Task: among 17 crystals of space group R-3m that contain oxygen, locate one whose band gap lies within 0.100 eV of 1.498 eV. Each candidate gets its own PW91 calculation in SIESTA 5.4.2.

We already have the mean atomic mass of each candidate, listed here:

| candidate | mean atomic mass (u) |
|---|---|
| InCuO2 | 52.59 |
| MgZnO2 | 30.42 |
| Mg2Ga3InO8 | 35.76 |
| Mg6ZnO7 | 23.09 |
| CuRhO2 | 49.61 |
| AuAsO2 | 75.97 |
| NaNbO2 | 36.97 |
| AuPO2 | 64.99 |
| TlAuO2 | 108.34 |
| ZrTiO4 | 33.85 |
| LiRhO2 | 35.46 |
| La4HfTi3O14 | 50.08 |
| LiAlO2 | 16.48 |
| AlCuO2 | 30.63 |
| MgCuO2 | 29.96 |
| NaTlO2 | 64.84 |
| NiO | 37.35 |

Within crystals of space group R-3m that contain oxygen, earlier results show that a higher mean atomic mass mostly means a smaller band gap. The search relies on this rule for these crystals only.

First candidate: InCuO2. Its band gap comes out at 0.159 eV.

The result lies below the target. Next is ZrTiO4, whose mean atomic mass is lower (33.85 u), and it yields 1.526 eV.

This crystal is the one the search looks for, so it stops here.